The task is to find which of 14 films with (11-20) faces has an electron affinity of 2.57 eV, within 0.06 eV. The electron affinity is computed with HSE06 in VASP 6.6.1, one candidate at a time. Structural relaxation was done separately, with PBEsol, ahead of the calculations reported here.

The band gaps of the candidates, known from earlier calculations, are as follows:

\begin{tabular}{lrrr}
\hline
candidate & crystal structure & film & band gap (eV) \\
\hline
Zn7Al7As2P5S7(11-20) & – & 13 Å, As at the surface & 2.535 \\
GaTlAsP(11-20) & R3m & 4.1 Å & 1.879 \\
Mg2ZnCdO4(11-20) & P3m1 & 5.0 Å & 3.287 \\
Al4C3(11-20) & R-3m & 5.0 Å & 0.893 \\
Zn2TeS(11-20) & P3m1 & 6.1 Å & 3.039 \\
CaMgTe2(11-20) & P3m1 & 7.1 Å & 3.238 \\
GaBP2(11-20) & P3m1 & 3.5 Å & 1.990 \\
Sn2TeS(11-20) & R-3m & 8.5 Å & 1.080 \\
B2SbAs(11-20) & R3m & 7.1 Å & 1.052 \\
Cd2AsCl(11-20) & P3m1 & 6.6 Å & 1.738 \\
CdHgTeSe(11-20) & R3m & 8.9 Å & 1.554 \\
CaCdAsBr(11-20) & P-6m2 & 7.2 Å & 2.453 \\
TiSiC2(11-20) & P3m1 & 4.9 Å & 1.217 \\
Hg3Te2Se(11-20) & P3m1 & 4.5 Å & 1.924 \\
\hline
\end{tabular}

We rely on a trend seen earlier for films with (11-20) faces: where the band gap is larger, the electron affinity is mostly smaller. This helps decide which candidate comes next.

The first candidate is CdHgTeSe(11-20), and its electron affinity comes out at 4.20 eV. Since the value is too high, the next choice is CaMgTe2(11-20), whose band gap of 3.238 eV is larger. It yields 2.58 eV. This is close enough to the target, and the search among the candidates ends here after two runs.